Control of density in TiNbN2 (C2/m) by biaxial strain in the (001) plane

The aim is to find the biaxial strain in the (001) plane at which TiNbN2 (C2/m) has a density of 7.15 g/cm³, within 0.01 g/cm³. The density is calculated with PBEsol in VASP 6.6.1. The available settings are limited to -3, -2, -1 and 0 %.

At 0 %, the first run yields 7.07 g/cm³. The value so far is too low. Since stretching a crystal usually lowers its density, the next setting is -1 %, which gives 7.15 g/cm³. At -1 % the value is 7.15 g/cm³, which meets the target of 7.15 g/cm³. The search took two runs.